# Finding a crystal with a chosen minimum optical phonon frequency among crystals of space group Pmm2 that contain nitrogen

We look for a crystal with a minimum optical phonon frequency of 36.29 cm⁻¹, give or take 7.00 cm⁻¹, among 15 crystals of space group Pmm2 that contain nitrogen. The calculations use PET-OMat-S in UPET 0.3.1 and are done for one candidate at a time. For each candidate, the bulk modulus is available from earlier calculations, as listed here.

| candidate | bulk modulus (GPa) |
|---|---|
| ZrNb3N4 | 296.05 |
| AlBAsN | 118.41 |
| NbMoN2 | 340.71 |
| Hf3W5N8 | 335.33 |
| TaMoN2 | 353.84 |
| Zr2HfVN4 | 233.83 |
| ZrVN2 | 260.92 |
| TaVN2 | 331.65 |
| TaCrN2 | 282.15 |
| TaNbV2N4 | 329.89 |
| Ga4SbAs2N | 63.35 |
| In4SbP2N | 56.48 |
| Al4SbPN2 | 103.61 |
| TaNb3N4 | 324.43 |
| VMoN2 | 355.88 |

We can be guided by a trend seen before in crystals of space group Pmm2 that contain nitrogen: those with a higher bulk modulus mostly have a higher minimum optical phonon frequency.

A calculation for Ga4SbAs2N comes first and yields 48.08 cm⁻¹. This is too high, so we turn to a crystal with a lower bulk modulus: In4SbP2N, with 56.48 GPa. It gives 40.22 cm⁻¹. We have found the crystal we were looking for, which ends the search.